This entry seeks, among 13 crystals of space group C2/m, one with a longitudinal speed of sound of 9.07 km/s, within 0.20 km/s. The longitudinal speed of sound is calculated for one candidate at a time with r2SCAN in the unnamed code. Below, the volume per atom of each candidate is given as found in earlier calculations.

<table>
<tr><th>candidate</th><th>volume per atom (Å³)</th></tr>
<tr><td>Si3Ge</td><td>20.7</td></tr>
<tr><td>GeSn2Se4</td><td>26.1</td></tr>
<tr><td>Sc4AlInN6</td><td>11.1</td></tr>
<tr><td>Ca2Mg4Te5S</td><td>26.8</td></tr>
<tr><td>Sc2InCu3O6</td><td>13.1</td></tr>
<tr><td>ZnSnO3</td><td>12.2</td></tr>
<tr><td>Mg2VO3</td><td>9.5</td></tr>
<tr><td>CdPbS2</td><td>23.5</td></tr>
<tr><td>AlGaHgSe2</td><td>27.9</td></tr>
<tr><td>Cd5PbS6</td><td>21.3</td></tr>
<tr><td>InCu7O4</td><td>14.1</td></tr>
<tr><td>Fe2Ni4Pt3</td><td>12.6</td></tr>
<tr><td>Ba2SrCaLi4Bi4</td><td>30.4</td></tr>
</table>

Earlier results for crystals of space group C2/m show that those with a larger volume per atom mostly have a lower longitudinal speed of sound. This guides the choice among the candidates.

1. The first candidate is Sc2InCu3O6, with a longitudinal speed of sound of 6.25 km/s.
2. With the result too low, Mg2VO3 is chosen for its smaller volume per atom of 9.5 Å³. It returns 8.93 km/s.

This crystal matches the target of 9.07 km/s and is the one that was looked for. The search ends after two runs.